**Finding the share of Se replaced by Te that gives Sn2Se3S (P2/m) a chosen mean nearest-neighbour distance**

The share of Se replaced by Te is varied until the mean nearest-neighbour distance of Sn2Se3S (P2/m), calculated with PBE+D3(BJ) in VASP, lies within 0.0100 Å of 2.8106 Å. Calculations are available only at 0, 16.7, 66.7, 83.3 and 100 %.

The first result, at 66.7 %, is 2.7784 Å. The result lies below the target, and one run cannot tell which way to move. Trying 100 % gives 2.8821 Å. Through the last two results, a straight line meets the target at about 77 %, so the next run is at 83.3 %. It gives 2.8344 Å. Between 66.7 % and 83.3 % no further setting exists, although the target of 2.8106 Å falls between their results. Neither is close enough. 83.3 % comes closest, at 2.8344 Å, and a straight line through both results reaches the target at roughly 76 %.

The following table gives every run in the sequence in which it was carried out.

```json
[
  {"share replaced (%)": 66.7, "mean nearest-neighbour distance (Å)": 2.7784},
  {"share replaced (%)": 100, "mean nearest-neighbour distance (Å)": 2.8821},
  {"share replaced (%)": 83.3, "mean nearest-neighbour distance (Å)": 2.8344}
]
```